Which of 9 crystals of space group I-42m has a band gap of 1.6 eV, within 0.1 eV? We calculate the band gap with rSCAN in VASP, one candidate at a time. The crystal structures had been relaxed with PBE before these calculations. Each candidate comes with a known mean atomic mass, shown in this table.

| candidate | mean atomic mass (u) |
|---|---|
| NaLaTi2O6 | 35.4 |
| MnCu2SnS4 | 53.6 |
| Na3NbO8 | 24.2 |
| Zr2HfNbO8 | 48.5 |
| LiMn2InTe4 | 92.8 |
| NaMn2InTe4 | 94.8 |
| NaScHf2O6 | 52.1 |
| NaScTi2O6 | 26.0 |
| Mn2InAgTe4 | 105.4 |

To choose the next candidate, we use a trend seen in earlier results for crystals of space group I-42m: those with a higher mean atomic mass mostly have a smaller band gap.

Starting with Mn2InAgTe4, we get a band gap of 1.4 eV.

Too low. Next is LiMn2InTe4, whose mean atomic mass is lower, at 92.8 u. Its result is 1.6 eV.

We are within the tolerance now, so the search stops here with this crystal after two runs.